Identification of a crystal with a specified exciton binding energy among crystals that contain titanium

The objective was an exciton binding energy of 1.05 eV, within 0.07 eV, from one of 11 crystals that contain titanium. Candidates were calculated one after another in VASP with G0W0+BSE. All calculations used structures previously relaxed at the r2SCAN level. The energy of the first bright exciton of each candidate was already known from earlier calculations and is listed below.

```
candidate           first bright exciton (eV)
TiO2 (Fd-3m)                            4.731
TiGeO4 (F-43m)                          5.261
Ti3GeO8 (P-4m2)                         4.820
BaTiF6 (R-3m)                           6.291
CaTiO3 (R3c)                            4.627
CdTiO3 (R3c)                            3.936
TiSnS4 (I-4)                            2.553
MgTiO3 (R3c)                            5.147
TiGe3O8 (P-4m2)                         5.641
Ba2ZrTiO6 (P4/mmm)                      3.142
TiZnO3 (R-3)                            4.885
```

Earlier results for crystals that contain titanium showed that those with a higher energy of the first bright exciton mostly had a larger exciton binding energy. This trend was used to choose the next candidate.

TiGe3O8 was calculated first. Its exciton binding energy came out at 1.68 eV. With the result too high, the search moved to a lower energy of the first bright exciton: Ti3GeO8 (4.820 eV), which gave 1.43 eV. Drawing a straight line through the last two points gave an energy of the first bright exciton of about 3.572 eV. CdTiO3, with 3.936 eV, was nearest among those left and yielded 0.47 eV. By linear estimate, the target corresponded to an energy of the first bright exciton of about 4.470 eV. CaTiO3 was the closest remaining match at 4.627 eV and gave 0.69 eV. With the result too low, the search moved to a higher energy of the first bright exciton: TiO2 (4.731 eV), which gave 1.03 eV. The requirement was met, and no further crystals were examined.